I looked for a crystal among 12 crystals that contain indium with an effective electron mass of 0.273 mₑ, give or take 0.008 mₑ. Each candidate was calculated in turn with PBE+D3(BJ) in CP2K. All structures come from an earlier relaxation with PBE. The minimum direct gap of each candidate is already known from earlier calculations, and I list it in the table below.

| candidate | structure | minimum direct gap (eV) |
|---|---|---|
| GaIn2BiSe6 | R3 | 0.90 |
| Al8GaInAs10 | Cm | 1.17 |
| In2CdO4 | spinel | 0.96 |
| Al3In2As3P2 | Cm | 1.07 |
| Al2GaInS6 | R3 | 1.33 |
| Al2In3P5 | R3m | 1.16 |
| AlGa6InP8 | Pm | 1.28 |
| GaInO3 | R32 | 1.53 |
| Ga2In2SeS3 | Pm | 1.64 |
| Al2GaInSb4 | P-4m2 | 0.31 |
| AlGa3In3P7 | R3m | 0.67 |
| AlInO3 | R3c | 2.25 |

For crystals that contain indium, earlier results point to a pattern: a larger minimum direct gap usually comes with a larger effective electron mass. That is what I went by here.

1. First candidate: GaInO3, with 0.161 mₑ.
2. Since the result is below the target, I picked AlInO3, with a larger minimum direct gap of 2.25 eV. Its result is 0.273 mₑ.

This crystal fits the target within the tolerance, and I stopped the search after two runs.